### Finding the biaxial strain in the (100) plane at which Hg5TeS4 (I-4m2) reaches a target volume per atom

Using LAMMPS with Stillinger-Weber, we search for the biaxial strain in the (100) plane that gives Hg5TeS4 (I-4m2) a volume per atom of 26.95 Å³, accepting any result within 0.05 Å³ of this value. Within the present set of calculations, the setting can take only the values 0, +1, +2 and +3 %, and values in between are not accessible.

We begin at +1 %, where the calculation yields 26.85 Å³. As the current result is too low and stretching a crystal usually gives it more volume, the search continues on the side this indicates, with +3 %. That run gives 27.32 Å³. The target is enclosed by the values at +1 % and +3 %. A run at the intermediate setting +2 % gives 27.09 Å³. No setting reaches the target of 26.95 Å³ within the tolerance. The results for the neighbouring settings +1 % and +2 % lie on either side of it, and +1 %, with 26.85 Å³, is the closer one. A straight line through both results crosses the target at approximately +1.4 %.